Among 11 crystals that contain hafnium, we look for a band gap of 2.731 eV, to within 0.200 eV, running r2SCAN in VASP 6.6.1 for one candidate after another. Relaxation of the structures had been done with PBE ahead of these runs.

Each candidate's mean atomic mass is known in advance and listed below.

```
candidate   structure  mean atomic mass (u)
ZrHf2SiSe8         Cm                  92.3
ZrHfGe2O8          Cm                  45.2
HfTi2VSi4        Pmmm                  54.7
HfSnO4         I4_1md                  60.2
HfSi3O8            P2                  32.6
HfTi2O6          C222                  41.1
HfTiCN         P4/mmm                  63.1
Hf2CN            R-3m                  95.7
ZrHfSi2        Pmc2_1                  81.5
ZrHf2NbN4        P2/m                  74.6
HfMoO5           I4mm                  50.6
```

Earlier results for crystals that contain hafnium show that those with a higher mean atomic mass mostly have a smaller band gap. This guides the choice.

The first candidate is HfSi3O8, and its band gap comes out as 5.317 eV. With the value too high, HfSnO4 is tried next for its higher mean atomic mass of 60.2 u. Result: 2.715 eV. The search ends here, after two runs: this crystal meets the target, 2.731 eV.